Screening crystals that contain gallium by their elastic constant C33

Which of 10 crystals that contain gallium has an elastic constant C33 of 114 GPa, within 6 GPa? To find out, we calculate the elastic constant C33 with MACE-MPA-0 in MACE 0.3.16, one candidate at a time.

The table below lists the volume per atom for each candidate, taken from earlier calculations.

| candidate | structure | volume per atom (Å³) |
|---|---|---|
| Mg3GaInO6 | R3m | 12.202 |
| LiGaS2 | P3m1 | 20.702 |
| Y2GaInO6 | P-6m2 | 13.734 |
| Ga2Cd3O6 | R3m | 13.791 |
| AlGa2SbAs2 | I-4m2 | 25.439 |
| AlGa4P5 | R3m | 20.864 |
| YGaO3 | R3c | 11.763 |
| Al3GaIn3Sb7 | R3m | 32.451 |
| Al3Ga4BiAs6 | I-4m2 | 24.765 |
| GaCo4Ru3 | P4/mmm | 12.450 |

For crystals that contain gallium, earlier results show that the volume per atom and the elastic constant C33 mostly move in opposite directions, so that a larger volume per atom goes with a lower elastic constant C33. We used this trend to pick the next candidate.

First we calculate Y2GaInO6, which gives 224 GPa. The result is above the target. Following the rule of thumb, we turn to a larger volume per atom and try AlGa2SbAs2 (25.439 Å³), which gives 90 GPa. The last two results define a straight line, which meets the target at a volume per atom of about 23.343 Å³. Of the remaining candidates, Al3Ga4BiAs6 with 24.765 Å³ is nearest to this, and it gives 94 GPa. That lies below the target, so we move to AlGa4P5, which has a smaller volume per atom of 20.864 Å³. The calculation gives 153 GPa. After four runs, the search ends without a match. The results so far and the rule that guided the search indicate that the crystal we want should have a volume per atom between 20.864 Å³ and 24.765 Å³. None of the candidates left untried falls in that range, however. The closest result came from Al3Ga4BiAs6, at 94 GPa.